Search for a target maximum zone-centre phonon frequency without LO shift among crystals that contain chlorine

This section looks for a maximum zone-centre phonon frequency without LO shift of 254 cm⁻¹, to within 10 cm⁻¹, among 11 crystals that contain chlorine. The maximum zone-centre phonon frequency without LO shift of each candidate is computed separately with MACE-MPA-0 in MACE. The table below lists the mean nearest-neighbour distance of each candidate from earlier calculations.

```
candidate,structure,mean nearest-neighbour distance (Å)
TiPtP2Cl2,P2/m,2.34
Y4SbClO4,P2/m,2.42
ZnGeCl6,R-3,2.37
CsSnCl3,cubic perovskite,3.05
Mn2SbCl,P-6m2,2.77
Li6NCl3,P-3m1,2.27
Mg2BiCl,R3m,2.65
NaAuCl2,P3m1,2.59
Cs2Pb2Br3Cl3,P-4m2,3.16
AlCdS2Cl,P2/m,2.47
LiInAsCl,R3m,2.57
```

Among crystals that contain chlorine, a larger mean nearest-neighbour distance has mostly gone with a lower maximum zone-centre phonon frequency without LO shift in earlier results, and the search uses this as a guide. Starting with TiPtP2Cl2, the result is 331 cm⁻¹. Being above the target, this calls for a larger mean nearest-neighbour distance. AlCdS2Cl, at 2.47 Å, gives 422 cm⁻¹. Contrary to the rule of thumb, AlCdS2Cl lies further from the target. The mean nearest-neighbour distance alone does not decide the result, and the search goes on. Being above the target, this calls for a larger mean nearest-neighbour distance. Mg2BiCl, at 2.65 Å, gives 249 cm⁻¹. The crystal matches the target value 254 cm⁻¹ within the tolerance, which ends the search.